# Screening of crystals of three elements for a target mean nearest-neighbour distance

The aim of this search is to identify, among 8 crystals of three elements, one whose mean nearest-neighbour distance equals 2.170 Å to within 0.040 Å. Each candidate was calculated individually with SevenNet at the SevenNet-l3i5+D3(BJ) level. The table below lists the candidates together with their mean atomic mass, which is known in advance.

| candidate | structure | mean atomic mass (u) |
|---|---|---|
| H8SeC9 | P2_1/c | 11 |
| InAlN2 | Pmn2_1 | 42 |
| Ga4SbAs3 | Cm | 78 |
| Si5PbC6 | P3m1 | 35 |
| Sr2SeS | P4/mmm | 72 |
| SrMnO3 | C222_1 | 38 |
| GaNO4 | I-4 | 25 |
| Cs3AlF6 | Fm-3m | 54 |

Among crystals of three elements, a higher mean atomic mass has in earlier results mostly gone with a larger mean nearest-neighbour distance. The selection of candidates was guided accordingly. The calculation for H8SeC9, the first candidate, gives 1.207 Å. This is too low, so a crystal with a higher mean atomic mass was chosen next: Cs3AlF6, with a mean atomic mass of 54 u. It gives 2.239 Å. A straight line through the last two results puts the target at a mean atomic mass of about 51 u. Of the remaining candidates, InAlN2 comes closest (42 u), and it gives 1.956 Å. The search ended without success. Judging from the values already computed and from the rule by which candidates were chosen, a suitable crystal would have its mean atomic mass in the range 42 u to 54 u. No remaining candidate meets this condition. Of those calculated, Cs3AlF6 came closest, at 2.239 Å.